I want to know at what biaxial strain in the (001) plane the in-plane stress of W2MoO9 (Cmmm) comes to -7.2 GPa, within 0.7 GPa, and I determine this from PW91 calculations run in SIESTA. Runs are available only at -1.6, -0.8, +0.8 and +1.6 %.

At -0.8 % the result is -3.6 GPa. It is known that more stretching needs more tensile stress. The value I have is too high, so I stepped to -1.6 % on the appropriate side and obtained -7.5 GPa. This value is acceptable, and I stopped the search. By interpolation, the setting for exactly -7.2 GPa is close to -1.538 %.